# Selecting crystals that contain boron by their formation energy: a worked example

Which of 9 crystals that contain boron has a formation energy of 0.350 eV/atom, within 0.040 eV/atom? The formation energy is calculated for one candidate at a time with PET-OMat-S+D3(BJ) in UPET 0.3.1. Below, the candidates are listed together with their mean atomic mass, which is known beforehand.

| candidate | structure | mean atomic mass (u) |
|---|---|---|
| AlBSb2 | P3m1 | 70 |
| InB7N8 | Cmm2 | 19 |
| B6SbN7 | Fmm2 | 20 |
| AlB5As6 | Amm2 | 44 |
| LiAgB2S4 | I-4 | 33 |
| GaInBP3 | P3m1 | 48 |
| Al2InBAs4 | Pm | 60 |
| CdB2H8 | P4_2nm | 13 |
| Ga2B3PN4 | Imm2 | 26 |

Among crystals that contain boron, a higher mean atomic mass mostly goes with a higher formation energy, as earlier results show. We use this to choose among the candidates.

Starting with Ga2B3PN4, we obtain -0.498 eV/atom.

To raise the result, we choose a higher mean atomic mass. The candidate Al2InBAs4 (60 u) gives -0.113 eV/atom.

This is too low, so the next candidate should have a higher mean atomic mass. We take AlBSb2, whose mean atomic mass is 70 u. It gives 0.345 eV/atom.

The result lies within the tolerance around the target, which makes this crystal the answer to the search.